The question here is which biaxial strain in the (010) plane brings the mean nearest-neighbour distance of Cd3Te2Se (Imm2) to 2.716 Å within 0.001 Å. It is answered with r2SCAN+rVV10 calculations in VASP 6.6.1. At settings other than -1.5, -0.75, 0, +0.75 and +1.5 %, no runs could be done.

A first run at 0 % results in 2.709 Å.

Up to this point the value was too low. It is known that stretching a crystal usually moves its atoms apart, so the search moved to +1.5 % and obtained 2.724 Å.

The last two runs give a linear estimate of about +0.70 %. The nearest setting to this is +0.75 %, where the result is 2.716 Å.

This meets the target within the tolerance, which ended the search.